For 15 single layers, the in-plane Young's modulus is computed candidate by candidate with PET-OMat-S in UPET 0.3.1 until one reaches 149.3 N/m within 5.0 N/m. The mean nearest-neighbour distance of the candidates, known from previous calculations, is listed below.

| candidate | mean nearest-neighbour distance (Å) |
|---|---|
| ZrHfTa2Se8 | 2.63 |
| GeSn2Te6 | 2.88 |
| HfSe2 | 2.69 |
| ZrSe2 | 2.71 |
| TiSe2 | 2.57 |
| FeCl2 | 2.47 |
| AlB3N4 | 1.50 |
| TaTe2 | 2.82 |
| ZrO2 | 2.13 |
| CrTe2 | 2.71 |
| HfTaSe4 | 2.63 |
| NbS2 | 2.50 |
| GaInS3 | 2.38 |
| ScTeCl | 2.75 |
| YTeI | 3.06 |

Candidates are ordered using a trend found earlier for single layers, in which a larger mean nearest-neighbour distance mostly goes with a lower in-plane Young's modulus.

Starting with YTeI, the in-plane Young's modulus is 26.5 N/m. The last value lies below the target. Moving to a smaller mean nearest-neighbour distance, ZrO2 (2.13 Å) is calculated, and 146.2 N/m is obtained. As this result lies within tolerance of the target value, this crystal is the one sought.